We want the thickness of a film with (001) faces at which the minimum direct gap of MgO (rock salt) reaches 3.650 eV, within 0.020 eV. PBEsol calculations in GPAW 26.7.0 answer this. Only a fixed set of settings is available: 4.2, 8.4, 12.6 and 16.8 Å.

We begin with 16.8 Å. This gives 3.766 eV. The first run used a setting at one end of the range and gave a value that is too high. Only settings on one side remain. The next run therefore uses 12.6 Å, which gives 3.738 eV. The change helps, but too little. The next run goes further, to 4.2 Å, and yields 3.437 eV. The results at 4.2 Å and 12.6 Å bracket the target. The next run, at 8.4 Å, lies between them and yields 3.655 eV. The result is within the tolerance, so no further run is needed.